Which of 14 crystals of three elements has a minimum direct gap of 3.263 eV, within 0.100 eV? I calculated the minimum direct gap with r2SCAN+rVV10 in VASP, one candidate at a time. Earlier calculations already give the volume per atom of each candidate, and I have collected them in the table below.

```
candidate,volume per atom (Å³)
TiSiC2 (P-4m2),11.70
Pb2SeS (Amm2),27.21
Sb2TeSe2 (R-3m),28.93
W4TeS7 (R3m),19.39
HfPdS4 (P2/m),20.41
Pb2TeSe (P4/mmm),31.67
Pb2OF2 (C2/m),19.47
ScGaN2 (R-3m),10.38
KCdF3 (cubic perovskite),16.80
Cs2PdI6 (I4/mmm),40.49
CePdSn (half-Heusler),24.61
La2GeI2 (R-3m),37.66
Ge3Sn3N8 (R3),13.03
W4Te7Se (Cm),25.23
```

Earlier results for crystals of three elements show that those with a larger volume per atom mostly have a smaller minimum direct gap, and I used this to guide my choice. First up is Ge3Sn3N8, with a minimum direct gap of 1.072 eV. That is too low, so next comes a crystal with a smaller volume per atom: ScGaN2, with 10.38 Å³. It gives 3.306 eV. This crystal fits the target of 3.263 eV, and I stopped there after two runs.